This section searches 11 films with (010) faces that contain chlorine for one with a surface energy of 0.297 J/m² to within 0.010 J/m², calculating the surface energy of each candidate in turn with PBEsol in GPAW 26.7.0. Values of the mean nearest-neighbour distance from earlier calculations are given for each candidate in the table below.

| candidate | crystal structure | film | mean nearest-neighbour distance (Å) |
|---|---|---|---|
| Li4BrCl3(010) | C2/m | 9.1 Å | 2.45 |
| BaCSNCl(010) | P2_1/m | 6.9 Å | 1.96 |
| TlBiCl4(010) | Cmmm | 10.1 Å | 2.77 |
| BaPCl(010) | Cc | 4.7 Å | 2.53 |
| Na2CdCl4(010) | Pbam | 17.7 Å | 2.63 |
| Rb2K3Cl5(010) | C2/m | 5.3 Å | 3.16 |
| KNa2Cl3(010) | Immm | 11.8 Å | 2.84 |
| AgBi2S3Cl(010) | P2_1/m | 9.9 Å | 2.55 |
| RbK5Cl6(010) | C2/m | 6.7 Å | 3.09 |
| BaCl2(010) | Pnma | 9.4 Å | 3.01 |
| RbK2Cl3(010) | Immm | 12.7 Å | 3.13 |

Earlier results for films with (010) faces that contain chlorine show that those with a larger mean nearest-neighbour distance mostly have a lower surface energy. This guides the choice of candidates.

First, AgBi2S3Cl(010) is calculated, giving 0.477 J/m².

The result is too high. BaCl2(010), with a larger mean nearest-neighbour distance of 3.01 Å, follows and gives 0.291 J/m².

With a deviation from 0.297 J/m² inside the tolerance, this crystal is the one sought.